We're looking through 10 crystals that contain indium for a band gap of 5.0 eV, with a tolerance of 0.2 eV. The band gap of each candidate is calculated with PBEsol0 in VASP 6.6.1 as we go. One thing to keep in mind is that the structures were relaxed beforehand with a different method, PBE. The table gives the mean atomic mass for all the candidates, known beforehand.

| candidate | structure | mean atomic mass (u) |
|---|---|---|
| Sc2AlInN4 | Pmmm | 36.0 |
| Sc5InN6 | P2/m | 35.3 |
| Al3InAs3N | Pmm2 | 54.3 |
| CaIn2Si2O8 | P-3c1 | 34.9 |
| In6SbAs2P3 | P31m | 87.8 |
| AlGaInP3 | P3m1 | 50.7 |
| Sc3InN4 | Pmmm | 38.2 |
| ScInO3 | R32 | 41.6 |
| GaInAs2 | P-4m2 | 83.6 |
| AlGaInN3 | P3m1 | 42.3 |

Going by earlier results for crystals that contain indium, those whose mean atomic mass is higher mostly have a band gap that is smaller. That steers the next pick.

1. First up is In6SbAs2P3, at 1.0 eV.
2. Below the target. Next is CaIn2Si2O8, whose mean atomic mass is lower at 34.9 u, giving 5.1 eV.

Here we have it: this crystal is the one we wanted.